## Finding the pressure that gives Si3Ge4Sn (Amm2) a chosen lattice parameter a

Our task is to find the pressure at which Si3Ge4Sn (Amm2) has a lattice parameter a of 4.0408 Å, within 0.0030 Å. Calculations with GFN1-xTB, run in tblite, will answer it. We can carry out runs at 0, 1, 2, 3 and 4 GPa and at no other settings.

The search opens with a run at 0 GPa, which gives 4.0928 Å. So far the value is too high. Physics gives a clear hint here: pressure usually shortens the lattice parameters. Following that hint, we move to 1 GPa and obtain 4.0748 Å. Drawing a straight line through the last two results, we expect the target at roughly 2.9 GPa. We run at 3 GPa, the closest available setting, and obtain 4.0425 Å. This meets the tolerance, and no further runs are needed.

All of these runs are gathered in the table that follows, listed in the order in which they were done.

| pressure (GPa) | a (Å) |
|---|---|
| 0 | 4.0928 |
| 1 | 4.0748 |
| 3 | 4.0425 |